The question to be answered is at which pressure the mean nearest-neighbour distance of BaF2 (fluorite) reaches 2.5335 Å, within 0.0060 Å. It is answered by calculations with PBEsol in VASP. Calculations can be carried out at the following settings only: 0, 4, 8 and 12 GPa.

The search is begun at 8 GPa, where 2.5671 Å is found.

The next setting is fixed by the observation that pressure usually brings the atoms closer together. As the present value is too high, the run is made at 12 GPa. It gives 2.5355 Å.

The target of 2.5335 Å is thus met within the tolerance, and the search is complete after two runs.